Using PET-MAD-S 1.6 in UPET 0.3.1, the bulk modulus is calculated for one candidate after another, in order to find which of 15 crystals of space group Pa-3 reaches 144.61 GPa within 5.00 GPa. Earlier calculations provide the volume per atom for every candidate, as shown below.

| candidate | volume per atom (Å³) |
|---|---|
| CdS2 | 21.273 |
| HgSe2 | 26.084 |
| PtP2 | 15.691 |
| ZnS2 | 17.470 |
| NiP2 | 13.476 |
| PdTe2 | 25.289 |
| OsS2 | 14.958 |
| NiTe2 | 21.928 |
| PtTe2 | 24.860 |
| ZnSe2 | 20.832 |
| CdSe2 | 24.770 |
| RuS2 | 14.989 |
| PdP2 | 15.793 |
| WAs2 | 19.867 |
| GaP | 18.763 |

Among crystals of space group Pa-3, the bulk modulus has in earlier results mostly fallen as the volume per atom rises, and the search is guided accordingly.

1. The search begins with CdSe2. Its bulk modulus is calculated to be 52.25 GPa.
2. The result lies below the target. The next choice is therefore PdP2, whose volume per atom of 15.793 Å³ is smaller. Its result is 145.52 GPa.

As this agrees with the target value of 144.61 GPa within the tolerance, this crystal is the one sought.